The maximum zone-centre phonon frequency without LO shift of 12 crystals of space group R3m that contain arsenic is calculated one by one with PET-OMAD-S (UPET) until one reaches 358.9 cm⁻¹ within 20.0 cm⁻¹.

From earlier calculations, bulk modulus is already available for each candidate:

| candidate | bulk modulus (GPa) |
|---|---|
| Al2In3As4N | 66 |
| Al3Ga2As5 | 66 |
| InBAs2 | 69 |
| Al4GaAs2P3 | 76 |
| Al4SbAs2P | 65 |
| KLaAsCl | 28 |
| Al5Sb4As | 54 |
| Ga2In3Sb4As | 45 |
| Ga2In2AsN3 | 112 |
| Al5As2P3 | 77 |
| GaIn3Bi2As2 | 43 |
| K4ZnBiAs | 13 |

The choice of candidates relies on earlier results for crystals of space group R3m that contain arsenic, in which a higher bulk modulus has mostly come with a higher maximum zone-centre phonon frequency without LO shift.

Began with InBAs2, which gives 604.1 cm⁻¹.

Above target, so lower bulk modulus next: KLaAsCl, bulk modulus 28 GPa, gives 173.8 cm⁻¹.

From the last two results, linearly, target at bulk modulus ≈ 46 GPa. Ga2In3Sb4As comes closest with 45 GPa and gives 235.3 cm⁻¹.

This is too low, so the next candidate has a higher bulk modulus: Al2In3As4N, with 66 GPa. It gives 503.9 cm⁻¹.

A line through the last two points gives bulk modulus near 55 GPa. Al5Sb4As, at 54 GPa, is nearest. Result 346.2 cm⁻¹.

This is the crystal sought. Search closed.